### The density of SnS (Cmcm) as a function of biaxial strain in the (100) plane

At which biaxial strain in the (100) plane does the density of SnS (Cmcm) reach 5.335 g/cm³, within 0.005 g/cm³? This is answered by calculations with MACE-MPA-0+D3(BJ) in MACE. Runs can be carried out at -1.5, -1, -0.5 and 0 %, and at no other setting.

Starting at 0 %, the calculation gives 5.273 g/cm³. Result so far: too low. Physical basis for the next step: stretching a crystal usually lowers its density. Next setting: −1 %, giving 5.335 g/cm³. The result lies within the tolerance of the target value, and the search stops after two runs.